We determine, with PET-OMAD-S calculations in UPET 0.3.1, the biaxial strain in the (0001) plane that brings the density of YSc5N6 (P-3m1) to 4.88 g/cm³ within 0.02 g/cm³. The available settings are limited to -2.4, -1.2, 0, +1.2 and +2.4 %.

At -1.2 %, the first run yields 4.82 g/cm³. The value so far is too low. Since stretching a crystal usually lowers its density, the next setting is -2.4 %, which gives 4.91 g/cm³. The results for -2.4 % and -1.2 %, two neighbouring settings, lie on either side of 4.88 g/cm³ and both miss the tolerance. The best available setting is -2.4 %, giving 4.91 g/cm³. By linear interpolation, the target corresponds to approximately -2.0 %.